For SrTi2PbO6 (P4/mmm), the biaxial strain in the (001) plane giving a mean nearest-neighbour distance of 2.115 Å within 0.002 Å is located by calculations with r2SCAN in VASP 6.6.1. Runs can be performed at -3, -2, -1 and 0 %, and at no other setting.

The first run, at 0 %, gives 2.121 Å. It is known that stretching a crystal usually moves its atoms apart. As the value was too high, the search moved to -1 %, and the result was 2.111 Å. The target of 2.115 Å falls between the results for -1 % and 0 %, which are neighbouring settings. Both results miss it by more than the tolerance. The nearest is -1 %, which gives 2.111 Å. On a straight line between the two, the target corresponds to roughly -0.6 %.